To find which of 10 crystals that contain phosphorus reaches a mean nearest-neighbour distance of 2.3747 Å (within 0.0200 Å), candidates were run one by one with r2SCAN+D3(BJ) in GPAW 26.7.0. Known values of mean atomic mass for all candidates are given in the following table.

```
candidate   structure  mean atomic mass (u)
Al3AsP2          P3m1                    36
InB5P3N3         P3m1                    25
TiSiP2I2           Pm                    65
Al2InAs2P       I-4m2                    58
NaHgP          P6_3mc                    85
ZnPS3            C2/m                    39
AlGa3As2P2         Cm                    56
AlB3P4           Imm2                    23
Al4PN3          P-43m                    23
Al4As3P          Pmm2                    45
```

Within crystals that contain phosphorus, the mean atomic mass and the mean nearest-neighbour distance have tended to rise together: those with a higher mean atomic mass mostly have a larger mean nearest-neighbour distance. This informs the choice. Run 1: InB5P3N3, with 1.7624 Å. Since the result falls short, TiSiP2I2 is chosen for its higher mean atomic mass of 65 u. Result: 2.4642 Å. From the last two results, a linear estimate calls for a mean atomic mass of roughly 60 u. Next is Al2InAs2P, with 58 u, returning 2.4492 Å. That is too high, so a crystal with a lower mean atomic mass is next: AlGa3As2P2, with a mean atomic mass of 56 u. It gives 2.3834 Å. This is the crystal the search was looking for, so it ends here.